### A search over pressure for a given minimum direct gap in Sc2AlInN4 (Pmmm)

We want to find the pressure at which Sc2AlInN4 (Pmmm) has a minimum direct gap of 0.737 eV, within 0.006 eV. The runs are done with PBEsol, using Quantum ESPRESSO 7.5. The calculations are limited to a fixed set of settings, namely 0, 5, 10, 15 and 20 GPa, and no values in between are available.

We begin at 20 GPa and obtain 0.695 eV.

The first run used a setting at one end of the available range, and its value came out too low. Only settings on one side remain, so the next run uses 10 GPa. It gives 0.752 eV.

The target lies between the results at 10 GPa and 20 GPa, so we try 15 GPa, which lies between them. It gives 0.724 eV.

So the search stops short. The results for 10 GPa and 15 GPa, which are adjacent settings, bracket the target of 0.737 eV, but neither is close enough. Of the two, 15 GPa comes nearer, at 0.724 eV. Drawing a straight line between them, the target would be reached at about 12.7 GPa.